## The effective hole mass of crystals that contain sulfur and the choice of a crystal

Here the search runs over 11 crystals that contain sulfur. The aim is an effective hole mass of 0.70 mₑ, within 0.01 mₑ, and each candidate is calculated separately with r2SCAN+D3(BJ) in VASP 6.6.1. A word on the structures: they were relaxed with PBE+D3(BJ) before the calculations reported here.

The following table gives, for each candidate, the minimum direct gap obtained in earlier calculations.

\begin{tabular}{lrr}
\hline
candidate & structure & minimum direct gap (eV) \\
\hline
Al4Te2SeS & P3m1 & 1.8 \\
GaInS2 & P-6m2 & 1.5 \\
SbSBr & Pnma & 2.1 \\
SnSeS & P1 & 1.2 \\
GaIn3Se2S2 & P3m1 & 0.9 \\
GaInSeS & P6\_3mc & 1.0 \\
Bi2Sb2Te5S & Pm & 0.5 \\
Ga3InSe3S & P3m1 & 1.2 \\
Ga4Tl4Se5S3 & P3m1 & 0.4 \\
AlGaIn4Se3S3 & Cm & 1.8 \\
GaInS2 & R3m & 1.4 \\
\hline
\end{tabular}

Earlier results for crystals that contain sulfur show that those with a larger minimum direct gap mostly have a larger effective hole mass. This guides the choice of the next candidate.

1. The search starts with Ga3InSe3S. Its effective hole mass is 0.30 mₑ.
2. Too low. Following the rule of thumb, we choose SbSBr, whose minimum direct gap of 2.1 eV is larger, and find 0.69 mₑ.

Its result lies within the tolerance of the target, so this is the crystal sought, found after two runs.